Volume per atom of CaO (rock salt) as a function of pressure

Search log for CaO (rock salt): which pressure gives a volume per atom of 12.83 Å³, with a tolerance of 0.05 Å³? Each point is a rigid-ion Morse calculation in LAMMPS. Runs can be done at 0, 4, 8 and 12 GPa only.

Starting point 0 GPa yields 13.61 Å³. Current result is too high, and pressure lowers the volume per atom. That points to 8 GPa, which comes out at 12.85 Å³. This meets the tolerance. Search finished.